Search across crystals of space group R3m that contain chlorine for a given maximum zone-centre phonon frequency without LO shift

Among 10 crystals of space group R3m that contain chlorine, we look for one whose maximum zone-centre phonon frequency without LO shift lies within 20.0 cm⁻¹ of 376.3 cm⁻¹. The calculations use UPET at the PET-OMat-S+D3(BJ) level, one candidate at a time.

Values of volume per atom from earlier calculations are available for all candidates:

| candidate | volume per atom (Å³) |
|---|---|
| Mg2PCl | 24.164 |
| LaNbN2Cl2 | 18.892 |
| NaAgCl2 | 27.345 |
| Zr2BrN2Cl | 17.836 |
| Hf2BrN2Cl | 17.522 |
| Ti2BrN2Cl | 15.295 |
| Mg2AsCl | 25.319 |
| Cd2AsCl | 29.299 |
| LiYNCl | 15.774 |
| NiICl | 23.188 |

In earlier results for crystals of space group R3m that contain chlorine, crystals whose volume per atom is larger mostly have a maximum zone-centre phonon frequency without LO shift that is lower. This trend steers the search.

1. First, Zr2BrN2Cl is calculated, giving 611.2 cm⁻¹.
2. Since the value is too high, Mg2PCl is tried next because of its larger volume per atom of 24.164 Å³. Its result is 397.7 cm⁻¹.
3. A straight line through the last two results puts the target at a volume per atom of about 24.798 Å³. Of the remaining candidates, Mg2AsCl comes closest (25.319 Å³), and it gives 331.3 cm⁻¹.

After three runs, the workflow stops without finding a suitable crystal. The rule that guided the search, taken together with the values obtained, places the required volume per atom between 24.164 Å³ and 25.319 Å³. No untried candidate lies within that interval. The nearest value came from Mg2PCl, with 397.7 cm⁻¹.